We have 11 crystals that contain oxygen and want the one whose minimum direct gap is 5.98 eV, within 0.20 eV. Each candidate gets its own B3LYP calculation in VASP, one after another. The starting point is a set of structures relaxed with PBE, a different method from the one behind these results.

To guide the choice, this is the mean atomic mass of every candidate, already known:

| candidate | structure | mean atomic mass (u) |
|---|---|---|
| MgZrO3 | C2/m | 32.71 |
| HfO2 | I4_1/amd | 70.16 |
| La4Se3S2O2 | Amm2 | 80.79 |
| SiO2 | rutile | 20.03 |
| Sc2Si2O7 | C2/m | 23.46 |
| KCdCO3F | P-6m2 | 32.93 |
| ScAlCu2O4 | P2/m | 32.88 |
| MgHfO3 | C2/m | 50.16 |
| Ag2O | Pn-3m | 77.25 |
| AlGaN2O8 | C2 | 21.06 |
| MgTiO3 | C2/m | 24.03 |

Among earlier results for crystals that contain oxygen, those with a higher mean atomic mass mostly have a smaller minimum direct gap, so that is what guides the choice here. First up is Sc2Si2O7, which gives 6.65 eV. The result is too high, so a crystal with a higher mean atomic mass comes next: MgZrO3, with a mean atomic mass of 32.71 u. It gives 6.07 eV. That settles it: this crystal is the one we were looking for.